### Finding the biaxial strain in the (100) plane that gives CsRbSn2Br6 (P4/mmm) a chosen density

We want to know at which biaxial strain in the (100) plane the density of CsRbSn2Br6 (P4/mmm) reaches 3.73 g/cm³, within 0.01 g/cm³. We answer this with PBE calculations in VASP. Runs are available at 0, +1, +2 and +3 % and at no other settings.

The first run, at 0 %, gives 3.79 g/cm³. The value obtained so far is too high. Since stretching a crystal usually lowers its density, the next run uses +1 %, which gives 3.73 g/cm³. With this result inside the tolerance, we stop after two runs.